MgZnTe2 (P3m1): setting the band gap by means of the biaxial strain in the (0001) plane

Which biaxial strain in the (0001) plane brings the band gap of MgZnTe2 (P3m1) to 1.50 eV, within 0.01 eV, was established by successive PBE+D3(BJ) calculations with SIESTA. Calculations are available only at -1.6, -0.8, 0, +0.8 and +1.6 %, so the search is confined to these settings.

At 0 %, the initial run yields 1.45 eV. This is too low, and a single run does not show in which direction to move, so a second calculation is made at +0.8 %. It gives 1.38 eV. The straight line connecting the two latest results crosses the target at about -0.57 %, and the nearest available choice, -0.8 %, gives 1.49 eV. This is close enough to the target of 1.50 eV, and the search ended after three runs.